# Search among crystals that contain antimony for a given effective hole mass

The question is which of 12 crystals that contain antimony reaches an effective hole mass of 1.09 mₑ, with a tolerance of 0.05 mₑ. Candidates are calculated individually with PBE in VASP. The table lists the band gap of each candidate, taken from earlier calculations.

| candidate | structure | band gap (eV) |
|---|---|---|
| BiSbS3 | C2 | 1.28 |
| Ti2AgSbO6 | R3 | 2.18 |
| Al6Sb5P | Cm | 0.97 |
| Al4GaSb5 | R3m | 0.53 |
| Cs3BiSbCl9 | P3m1 | 2.84 |
| Al3SbAs2 | C222_1 | 1.28 |
| Al3Ga3Sb2As4 | Cm | 0.45 |
| Al4BiSb3 | P-4m2 | 0.75 |
| Al2SbAs | Pca2_1 | 1.21 |
| Al2Ga4SbAs2P3 | Cm | 0.63 |
| InTl2SbS4 | P-42m | 0.99 |
| Al6GaSb7 | R3m | 0.60 |

Among crystals that contain antimony, a larger band gap has mostly gone with a larger effective hole mass in earlier results. The choice of candidates follows this trend.

Al4BiSb3 is calculated first and gives 0.11 mₑ. The value falls short of the target, so the search moves to a larger band gap. Ti2AgSbO6, at 2.18 eV, gives 1.54 mₑ. Above target. Next is BiSbS3, chosen for its smaller band gap (1.28 eV), with the result 1.06 mₑ. The value falls inside the tolerance. This is the crystal the search was for.